## Biaxial strain in the (110) plane and the strain normal to the plane of Rh (fcc)

At which biaxial strain in the (110) plane does Rh (fcc) reach a strain normal to the plane of -0.6 %, to within 0.1 %? This is settled by OFR2 calculations run in VASP 6.6.1. Only -2, -1, +1 and +2 % are available as settings for the runs.

Starting point -1 % yields 0.6 %. Current result is too high, and a crystal that is stretched in a plane usually gets thinner across it. That points to +1 %, which comes out at -0.6 %. Close enough to -0.6 %. Done after two runs.